Using Quantum ESPRESSO and PBE, the defect formation energy is calculated for candidates from a set of 12 point defects in crystals that contain nitrogen, one at a time, until a value within 0.2 eV of 2.7 eV is found. The maximum shift of a host atom of each candidate, known from earlier calculations, is listed below.

\begin{tabular}{lrrr}
\hline
candidate & crystal structure & defect & max. shift of a host atom (Å) \\
\hline
ZrHf3N4 & I4/mmm & N vacancy (next to 4 Hf and 2 Zr), cell of 31 atoms & 0.04 \\
TaNbN2 & P31m & N vacancy (next to 3 Nb and 2 Ta), cell of 35 atoms & 0.08 \\
Sc3Al2N5 & R-3m & Sc vacancy (site 2 of 2), cell of 39 atoms & 0.11 \\
BN & I-4m2 & N vacancy, −2\% biaxial strain in the (001) plane, cell of 31 atoms & 0.12 \\
ScAlGa2N4 & P3m1 & Ga-on-Sc antisite, cell of 32 atoms & 0.10 \\
Ti2NbN3 & Immm & N vacancy (site 2 of 2), cell of 29 atoms & 0.09 \\
VMoN2 & P-3m1 & N vacancy, cell of 35 atoms & 0.09 \\
TaNb2N3 & P-6m2 & Nb-on-Ta antisite, cell of 24 atoms & 0.01 \\
Zr2HfCN2 & P3m1 & N vacancy (next to 3 Hf and 3 Zr), cell of 23 atoms & 0.06 \\
Zr3Ge3N8 & C2 & Ge vacancy (site 2 of 2), cell of 27 atoms & 1.09 \\
YScInN3 & Pmmm & In vacancy (site 2 of 2), cell of 23 atoms & 0.12 \\
InAlN2 & P3m1 & In vacancy (site 1 of 3), cell of 35 atoms & 0.12 \\
\hline
\end{tabular}

Earlier results for point defects in crystals that contain nitrogen show that those with a larger maximum shift of a host atom mostly have a higher defect formation energy. This guides the choice of candidates.

The search begins with the In vacancy in YScInN3, which gives 5.0 eV.

Since the value exceeds the target, the search moves to a smaller maximum shift of a host atom. The Nb-on-Ta antisite in TaNb2N3, at 0.01 Å, gives 0.0 eV.

Joining the last two results by a straight line gives a maximum shift of a host atom of about 0.07 Å for the target. The closest candidate left is the N vacancy in TaNbN2, at 0.08 Å, which yields 3.2 eV.

A straight line through the last two results puts the target at a maximum shift of a host atom of about 0.07 Å. Of the remaining candidates, the N vacancy in Zr2HfCN2 (0.06 Å) comes nearest. It gives 3.2 eV.

To lower the result, the N vacancy in ZrHf3N4 is chosen, whose maximum shift of a host atom is smaller (0.04 Å). Its value is 3.0 eV.

The search ends here without a candidate. According to the rule that guided it and the values computed so far, the wanted crystal would have a maximum shift of a host atom from 0.01 Å to 0.04 Å, and none of the candidates not yet computed lies in that interval. Of the crystals computed, the N vacancy in ZrHf3N4 came closest, at 3.0 eV.